Strain along a shortest lattice vector under uniaxial stress required for a target mean nearest-neighbour distance in GeSe (single layer)

For GeSe (single layer), the strain along a shortest lattice vector under uniaxial stress is sought at which the mean nearest-neighbour distance equals 2.5246 Å to within 0.0007 Å. The runs are done with LDA in SIESTA 5.4.2. The available settings are limited to 0, +1.2, +2.4 and +4.8 %.

The run at 0 % comes first and gives 2.5393 Å. With the extreme setting, the first result was too high. The search therefore continued on the one remaining side with +1.2 %, which gave 2.5359 Å. A linear estimate points to roughly +5.2 %, so the next run is at the nearest setting, +4.8 %. It gives 2.5244 Å. This meets the target of 2.5246 Å within the tolerance, and the search stops after three runs.